I looked for a mean nearest-neighbour distance of 2.0302 Å, within 0.0300 Å, among 8 crystals that contain tantalum. Each candidate was calculated in turn, using PBE in Quantum ESPRESSO.

Each candidate's mean atomic mass was already available:

```json
[
  {"candidate": "Sr2TaGaO6 (I4/m)", "mean atomic mass (u)": 52.2},
  {"candidate": "MgTaHg6 (P-6m2)", "mean atomic mass (u)": 176.1},
  {"candidate": "TiTaAl4 (Amm2)", "mean atomic mass (u)": 56.1},
  {"candidate": "TaNbAl2O8 (Cm)", "mean atomic mass (u)": 38.0},
  {"candidate": "TaNbC2 (R-3m)", "mean atomic mass (u)": 74.5},
  {"candidate": "SrLi2TaNbO7 (P4/mmm)", "mean atomic mass (u)": 40.6},
  {"candidate": "TaNb5N6 (P3m1)", "mean atomic mass (u)": 60.8},
  {"candidate": "Ta2NbVN4 (P3m1)", "mean atomic mass (u)": 70.2}
]
```

Earlier results for crystals that contain tantalum show that those with a higher mean atomic mass mostly have a larger mean nearest-neighbour distance. I used that to pick the next candidate.

The first run was for TiTaAl4. It gave a mean nearest-neighbour distance of 2.7321 Å.

The result was above the target. So I went to a lower mean atomic mass and chose TaNbAl2O8 (38.0 u). That gave 1.8475 Å.

A straight line through the two latest results hits the target at a mean atomic mass of about 41.7 u. The best match left is SrLi2TaNbO7, at 40.6 u, and it gave 2.0471 Å.

That matches 2.0302 Å within the tolerance. This is the one. It took three runs.